The Fermi velocity of Si2GeC (P-4m2) depends on the biaxial strain in the (001) plane. Using PBE in VASP, we search for the setting that brings it to 5.64 ×10⁵ m/s, within 0.06 ×10⁵ m/s. Only the settings -2, -1, 0 and +1 % can be used in the calculations.

The first run, at 0 %, gives 4.67 ×10⁵ m/s. This is too low. Since a single run does not show in which direction to proceed, a second run is made at -2 %. It gives 5.62 ×10⁵ m/s. With this value the target of 5.64 ×10⁵ m/s is met within the tolerance, and the search is finished.